The pressure at which the mean nearest-neighbour distance of Na2Bi2SO3 (Imm2) equals 2.3523 Å, to within 0.0003 Å, is found by calculations in GPAW with PBE. The calculations are restricted to the settings 0, 1, 2 and 4 GPa.

At 0 GPa, the first run yields 2.3547 Å. The value so far is too high. Since pressure usually brings the atoms closer together, the next run uses 2 GPa. It gives 2.3515 Å. Since the target falls between the values at 0 GPa and 2 GPa, the run at 1 GPa comes next. The result is 2.3532 Å. Between 1 GPa and 2 GPa there is no further setting, and the target 2.3523 Å falls between their results. Neither is within the tolerance. The best available setting is 2 GPa, which gives 2.3515 Å. Interpolating linearly gives an estimate of about 1.5 GPa.